# Target bulk modulus among crystals that contain aluminium

Among 12 crystals that contain aluminium, a crystal with a bulk modulus of 163 GPa, within 5 GPa, is sought. Each candidate is calculated in turn with PBEsol using the unnamed code. Earlier calculations give the following values of formation energy for the candidates.

| candidate | formation energy (eV/atom) |
|---|---|
| Al3AsPN (P3m1) | -0.4833 |
| Y6AlInN8 (C2/m) | -1.4490 |
| AlIn5Sb4As2 (Cm) | -0.1097 |
| BaTa2Al2Pb3O12 (I4mm) | -2.4760 |
| Al4GaAsP4 (R3m) | -0.5100 |
| Al5InP6 (P31m) | -0.5130 |
| Ti3Al2RuN2 (P3m1) | -0.9269 |
| Al2Ag2Se3S (C2) | -0.6191 |
| AlGa2Sb3 (C222_1) | -0.1196 |
| Al3InN4 (I4/mmm) | -0.7882 |
| ZrAl2O5 (Cmcm) | -3.1573 |
| AlGaAg2S4 (Aem2) | -0.5901 |

Earlier results for crystals that contain aluminium show that a higher formation energy mostly comes with a lower bulk modulus. This trend guides the choice of candidates.

First, Y6AlInN8 is calculated. Its bulk modulus is 176 GPa. Too high. Moving to a higher formation energy, the next candidate is Ti3Al2RuN2 (-0.9269 eV/atom), with a result of 163 GPa. At 163 GPa, the result for Ti3Al2RuN2 meets the target. In total, two runs were made.